The aim is to find the biaxial strain in the (001) plane at which YHg (CsCl type) has a density of 10.044 g/cm³, within 0.010 g/cm³. Method: vdW-DF-cx in SIESTA 5.4.2. The search is limited to -2, -1, 0, +1 and +2 %, as runs at other settings are not possible.

The first run, at 0 %, gives 9.932 g/cm³.

The current value is too low. It is known that stretching a crystal usually lowers its density. This points to -1 %, and the run there gives 9.994 g/cm³.

A straight line through the two latest runs points to about -1.8 %. The run at -2 %, closest to it, gives 10.038 g/cm³.

The target is met at -2 %, with 10.038 g/cm³.